I wanted to find the biaxial strain in the (100) plane at which AlGa4N5 (I-4m2) has a strain normal to the plane of -0.385 % (tolerance 0.080 %), so I ran SIESTA 5.4.2 with PBEsol at several settings. The settings available to me are -1.5, -0.75, +0.75 and +1.5 %, and nothing in between.

I began with +1.5 %, which gave -0.795 %.

The value so far was too low. Since a crystal that is stretched in a plane usually gets thinner across it, I knew which side to go to, and the next run at -0.75 % gave 0.437 %.

From a linear estimate based on the last two results, the target should lie near +0.75 %. I ran the closest available setting, +0.75 %, and got -0.418 %.

That falls within the tolerance, so I did not need further runs. It took three runs in all.

Below are all the runs I just described, in the order I made them.

| strain (%) | normal strain (%) |
|---|---|
| 1.5 | -0.795 |
| -0.75 | 0.437 |
| 0.75 | -0.418 |